### Finding the biaxial strain in the (001) plane that gives GaIn5As6 (Cm) a chosen density

This record follows a search for the biaxial strain in the (001) plane that brings the density of GaIn5As6 (Cm) to 5.407 g/cm³, within 0.010 g/cm³. All runs used r2SCAN in VASP 6.6.1. Calculations are available only at the following settings: 0, +1.2, +2.4 and +3.6 %.

Starting at 0 %, we obtain 5.498 g/cm³.

The value so far is too high. Since stretching a crystal usually lowers its density, the next run moves to +2.4 %, which gives 5.312 g/cm³.

Drawing a straight line through the last two results, we expect the target at about +1.2 %. The run at +1.2 %, the nearest setting we can use, gives 5.404 g/cm³.

The result lies within the tolerance, and no further runs are needed.